The question here is at which pressure the c-axis lattice thermal conductivity at 300 K of ScAlN2 (P-4m2) reaches 57.08 W/(m K), within 0.08 W/(m K). Calculations with PBEsol in Quantum ESPRESSO answer it. One thing to be aware of is that the setting cannot be varied freely. Runs are possible at 0, 1.5, 3 and 4.5 GPa and at no other values.

A first run at 0 GPa gives 57.32 W/(m K).
Starting at an extreme setting has a useful consequence here: the value was too high, so every remaining candidate lies on the same side. The next run used 1.5 GPa and returned 57.11 W/(m K).
Since this is within the tolerance, the search is finished, with two runs in total.